We sought the biaxial strain in the (100) plane at which the volume per atom of KInBrCl (P4mm) reaches 28.524 Å³, within 0.060 Å³, using PBEsol calculations in VASP. No setting other than -1, 0, +1 and +2 % is accessible to the calculations.

At 0 %, the first calculation gave 28.089 Å³. So far the result is too low. It is known that stretching a crystal usually gives it more volume. The search therefore moves to +1 %. There the value is 28.494 Å³. This lies within the tolerance of the target value. No further runs are needed.